Finding a crystal with a wanted minimum direct gap among crystals of space group I-42m

Which of the 11 crystals of space group I-42m reaches a minimum direct gap of 2.8 eV, within 0.1 eV? We answer this by calculating candidates one at a time with r2SCAN in VASP. We start from the mean nearest-neighbour distance of each candidate, which earlier calculations provide:

```
candidate   mean nearest-neighbour distance (Å)
Al4SeCN2                                 1.9958
ZnIn2Se4                                 2.5098
In2CdGeP4                                2.4215
CaSn2PbO6                                2.1536
CaAg2SiO4                                1.9081
Tl2CdGeTe4                               2.8871
Cd4Te3Se                                 2.7379
K2CaSiO4                                 1.9756
Ti2InAgO6                                2.0373
SrHfAl2O6                                1.9752
LaLuSc2O6                                2.1251
```

Earlier results for crystals of space group I-42m show that those with a larger mean nearest-neighbour distance mostly have a smaller minimum direct gap. We use this to guide the choice of candidates.

The first candidate is ZnIn2Se4, and its minimum direct gap comes out as 1.3 eV. The target lies higher, so we went to a crystal with a smaller mean nearest-neighbour distance: LaLuSc2O6, at 2.1251 Å, which gives 3.9 eV. The target lies lower, so we went to a crystal with a larger mean nearest-neighbour distance: In2CdGeP4, at 2.4215 Å, which gives 1.1 eV. Drawing a straight line through the last two results, we expect the target at a mean nearest-neighbour distance of roughly 2.2415 Å. CaSn2PbO6, with 2.1536 Å, is the nearest remaining candidate and gives 2.8 eV. The result lies close enough to 2.8 eV, which makes this crystal the one we wanted. The search ended after four runs.